Locating a target entropy at 298 K within crystals that contain hafnium

PBEsol calculations in VASP are used to identify, among 9 crystals that contain hafnium, a crystal whose entropy at 298 K equals 13 J/(K·mol of atoms) within 1 J/(K·mol of atoms). One candidate is calculated at a time.

The candidates are listed below together with their known mean atomic masses.

| candidate | structure | mean atomic mass (u) |
|---|---|---|
| Hf2Cd | I4/mmm | 156 |
| HfO2 | rutile | 70 |
| Hf4SiGe3S4 | I-42m | 91 |
| Ba2HfTiO6 | Fm-3m | 60 |
| HfIr3 | Cu3Au type | 189 |
| HfTaN2 | P-3m1 | 97 |
| HfTa3C4 | Pm-3m | 96 |
| HfNiSi | half-Heusler | 88 |
| HfTi2B6 | R-3m | 38 |

Candidates are selected on the basis that, for crystals that contain hafnium, earlier results mostly link a higher mean atomic mass with a higher entropy at 298 K.

Hf2Cd is calculated first and gives 43 J/(K·mol of atoms). Since this result is too high, a crystal with a lower mean atomic mass is selected next: HfTi2B6, with 38 u, which gives 11 J/(K·mol of atoms). A linear estimate from the last two results puts the target near a mean atomic mass of 45 u. The nearest remaining candidate, Ba2HfTiO6, with 60 u, yields 23 J/(K·mol of atoms). The search was concluded without a match. Based on the results obtained and the selection rule applied, the sought crystal is expected to have a mean atomic mass between 38 u and 60 u, but no untried candidate falls within this interval. The closest result, 11 J/(K·mol of atoms), was obtained for HfTi2B6.